**A target minimum direct gap among crystals of two elements**

Which of 13 crystals of two elements has a minimum direct gap of 9.015 eV, within 0.200 eV? I calculate the minimum direct gap with HSE06+D3(BJ) in the unnamed plane-wave code, one candidate at a time. Earlier calculations give the mean nearest-neighbour distance of each candidate, listed in the table below.

| candidate | mean nearest-neighbour distance (Å) |
|---|---|
| PdSe2 (Fd-3m) | 2.47 |
| In2S3 (Cmc2_1) | 2.46 |
| SnF4 (C2/c) | 1.99 |
| SiS2 (CdI2 type) | 2.28 |
| SnO2 (CdI2 type) | 2.08 |
| In2O3 (Cmc2_1) | 2.09 |
| HfO2 (CdI2 type) | 2.09 |
| H5C7 (P2_1) | 1.14 |
| ZrO2 (R-3m) | 2.10 |
| GaSe (C2/m) | 2.43 |
| SiO2 (CdI2 type) | 1.78 |
| In2Se3 (Cmc2_1) | 2.59 |
| NiO2 (P6_3mc) | 1.84 |

I choose the next candidate using a trend from earlier results: in crystals of two elements, a larger mean nearest-neighbour distance mostly comes with a smaller minimum direct gap. First I calculate ZrO2, which gives 5.794 eV. To bring the value up, I go to a crystal with a smaller mean nearest-neighbour distance: SiO2 (1.78 Å). It gives 8.906 eV. This is the crystal I was looking for, so the search ends here.